Target: a density of 2.25 g/cm³ for Si (P6_3/mmc), with a tolerance of 0.01 g/cm³. We vary the biaxial strain in the (0001) plane and calculate each case with SCAN in VASP. Only 0, +1, +2 and +3 % are possible settings for a run here.

The first calculation is at +3 %, and it gives 2.22 g/cm³. The value so far is too low. Since stretching a crystal usually lowers its density, the next setting to try is +2 %, and it gives 2.26 g/cm³. That lands within the tolerance around the target 2.25 g/cm³, and we stop. If we interpolate, the exact value 2.25 g/cm³ falls at roughly +2.25 %.